# Search among crystals that contain molybdenum for a set minimum direct gap

Task: find which of 14 crystals that contain molybdenum has a minimum direct gap of 0.988 eV, within 0.040 eV. The minimum direct gap is calculated for one candidate at a time, with rSCAN in GPAW. The input structures had already been relaxed using rev-vdW-DF2. The table lists the known mean atomic mass of each candidate.

| candidate | structure | mean atomic mass (u) |
|---|---|---|
| WMo3Te8 | Pmm2 | 124 |
| W3MoTe4Se4 | P3m1 | 123 |
| MoS2 | P6_3/mmc | 53 |
| W3MoTe8 | P-6m2 | 139 |
| W3MoS8 | P-6m2 | 75 |
| Mo2Te3S | P3m1 | 101 |
| WMoS4 | P-6m2 | 68 |
| MoSe2 | P6_3/mmc | 85 |
| WMoTe4 | P-6m2 | 132 |
| W3MoSe8 | P-6m2 | 107 |
| W3MoSe6S2 | P3m1 | 99 |
| MoTeSe | P-6m2 | 101 |
| WMoTe4 | Pmma | 132 |
| WMoSe4 | P-6m2 | 99 |

Earlier results for crystals that contain molybdenum show that a higher mean atomic mass mostly goes with a smaller minimum direct gap. This guides the choice. Run 1 is W3MoTe8. The minimum direct gap comes out at 0.938 eV. The result is below target. We move to a lower mean atomic mass and pick WMoTe4 (P-6m2) (132 u). Result: 0.963 eV. This is the crystal in question, and the search is done.